# Among crystals that contain magnesium, one crystal with the wanted transverse speed of sound

One at a time, 16 crystals that contain magnesium are examined with SevenNet-0+D3(BJ) in SevenNet to find a crystal whose transverse speed of sound comes to 4.831 km/s, within 0.100 km/s.

For each candidate, the mean nearest-neighbour distance is already known from previous calculations:

```
candidate	mean nearest-neighbour distance (Å)
MgMnSe2 (P-4m2)	2.54
Mg2ZrTi3O10 (Cm)	1.92
MgZnSn2O6 (R3)	2.05
Mg4SiSnO8 (F-43m)	1.88
Mg2SiGeO6 (R3)	1.86
MgCdGe2As4 (I-4)	2.49
MgCdTe2 (R3m)	2.78
MgZnCd2O4 (P3m1)	2.04
MgCdHg2Te4 (Pc)	2.80
MgGeO3 (R32)	1.94
Mg5SeS4 (Imm2)	2.45
MgCdSn2O6 (R3)	2.08
MgSc4ZnO8 (F-43m)	2.05
MgCdGeSnO6 (R3)	1.99
MgNb2O6 (P2_12_12)	1.94
Mg2GaAgSe4 (I-42m)	2.49
```

In crystals that contain magnesium, as earlier calculations show, a larger mean nearest-neighbour distance mostly coincides with a lower transverse speed of sound. The search takes this tendency as its guide.

For MgCdGe2As4, the first crystal examined, the result is 1.653 km/s. Too low, then. Moving to a smaller mean nearest-neighbour distance leads to Mg2SiGeO6 (1.86 Å), for which the calculation returns 4.793 km/s. The result identifies this crystal as the one sought, which concludes the search.